This section searches 12 films that contain oxygen for an electron affinity of 6.6 eV, within 0.2 eV. Each candidate is calculated in turn with PBEsol in VASP 6.6.1. A prior relaxation with PBE provided the structures for these calculations. The band gap of each candidate is known from earlier calculations. The table lists these values.

| candidate | crystal structure | film | band gap (eV) |
|---|---|---|---|
| Mg2As2O7(110) | C2/m | 15.5 Å | 3.2 |
| HfTiO4(001) | P2/c | 10.2 Å | 2.8 |
| LaVO4(100) | I4_1/amd | 11.3 Å | 2.8 |
| GeO2(0001) | P3_221 | 7.7 Å | 2.5 |
| ZrO2(100) | P4_2/nmc | 5.4 Å | 2.6 |
| TiSiO4(100) | Cmmm | 15.7 Å | 0.9 |
| TaAlO4(010) | Pbcn | 17.1 Å | 3.2 |
| NaAlO2(010) | Pna2_1 | 3.5 Å | 2.6 |
| ZrGeO4(100) | Cmmm | 6.6 Å | 1.6 |
| Y2HfO5(001) | Cmcm | 10.9 Å | 3.1 |
| Ti3Se2O4(001) | – | 7 Å, Se at the surface | 0.6 |
| AlInO3(11-20) | R3c | 10.4 Å | 1.7 |

Within films that contain oxygen, the electron affinity is mostly smaller where the band gap is larger. This rule from earlier results directs the search.

The first candidate is ZrGeO4(100). Its electron affinity comes out as 6.3 eV. This is below the target. The next crystal is TiSiO4(100), whose band gap of 0.9 eV is smaller. It gives 6.6 eV. The result matches the target of 6.6 eV within the tolerance. The search ends with this crystal.